The aim is to find the biaxial strain in the (001) plane that gives Li2HfO3 (C2/m) a minimum direct gap of 4.478 eV, to within 0.004 eV. We run calculations with PBEsol in SIESTA 5.4.2 to find it. The runs are limited to 0, +1, +2 and +3 %.

We start at 0 %. The result is 4.564 eV. The search started at one end of the range, and the result was too high. That leaves only the settings on one side. I chose +1 % for the next run. The result was 4.563 eV. The last step helped, but it was too small. The next run is at +3 %, further on. It gives 4.475 eV. This result is within the tolerance. The search took three runs in total. An interpolation between the runs puts the exact value of 4.478 eV at about +2.93 %.